We look among 15 crystals that contain lanthanum for a density of 4.7 g/cm³, within 0.1 g/cm³. The density is computed for a single candidate at a time, using SevenNet-0 in SevenNet.

One property is known from the start: the mean atomic mass. The table lists it for every candidate.

\begin{tabular}{lr}
\hline
candidate & mean atomic mass (u) \\
\hline
LaB6 (Pm-3m) & 29 \\
LaTaFe4Si4 (C2/m) & 66 \\
LaSbO4 (Cmc2\_1) & 54 \\
LaErAsP (R3m) & 103 \\
KLaNb2O6 (P4/mmm) & 46 \\
La4TeSeO4 (P2/m) & 83 \\
La2Al6AuPt (Cm) & 83 \\
LaFe2Si2 (I4/mmm) & 61 \\
La2TiBiO6 (P4/mmm) & 63 \\
LaDyAl2O6 (R32) & 45 \\
LaSc2SbO6 (R32) & 45 \\
La4GaCuO8 (C2/m) & 58 \\
LaY2AlO6 (Cmc2\_1) & 44 \\
SrLiLaZr3O9 (P3m1) & 43 \\
La3YO6 (Pm) & 60 \\
\hline
\end{tabular}

Earlier results for crystals that contain lanthanum show a pattern. Those with a higher mean atomic mass mostly have a higher density. This guides the choice of the next candidate.

For LaSc2SbO6, the first candidate, the density is 5.5 g/cm³.

To bring the value down, we need a lower mean atomic mass. LaB6 has 29 u and gives 4.7 g/cm³.

That matches the target of 4.7 g/cm³. The search ends here, after two runs.